**Which of the films that contain nitrogen has the required ionisation energy**

This search covers 9 films that contain nitrogen. The goal is an ionisation energy of 2.9 eV within 0.1 eV, and candidates are calculated one after another using PBE in VASP 6.6.1. Earlier calculations give the following values of mean nearest-neighbour distance for the candidates:

| candidate | crystal structure | film | mean nearest-neighbour distance (Å) |
|---|---|---|---|
| AlN(0001) | P6_3/mmc | 18.8 Å | 1.9128 |
| AlGaAsN(11-20) | P3m1 | 7.1 Å | 2.0289 |
| B2AsN(010) | Cm | 4.2 Å | 1.5862 |
| BN(11-20) | wurtzite | 7.6 Å | 1.5002 |
| Ca2NCl(11-20) | P-3m1 | 5.4 Å | 2.3864 |
| SrMg2N2(11-20) | P-3m1 | 7.3 Å | 2.1865 |
| Y2ScInN4(010) | Cm | 8.4 Å | 2.2002 |
| Al3PN2(100) | Imm2 | 6.7 Å | 1.9231 |
| ZnSiN2(100) | Pna2_1 | 7.9 Å | 1.7568 |

Earlier results for films that contain nitrogen show that those with a larger mean nearest-neighbour distance mostly have a lower ionisation energy. We use this to guide the choice of the next candidate.

1. First up is AlN(0001), with a calculated ionisation energy of 5.1 eV.
2. Too high. We move to a crystal with a larger mean nearest-neighbour distance, namely Ca2NCl(11-20) (2.3864 Å), which gives 2.7 eV.
3. The result falls short, so we pick Y2ScInN4(010), with a smaller mean nearest-neighbour distance of 2.2002 Å. Its result is 3.4 eV.

Result of the search: no match. The values computed so far, read against the search rule, place the required mean nearest-neighbour distance between 2.2002 Å and 2.3864 Å. None of the candidates we have not yet tried lies in that range. The value for Ca2NCl(11-20), 2.7 eV, was the closest.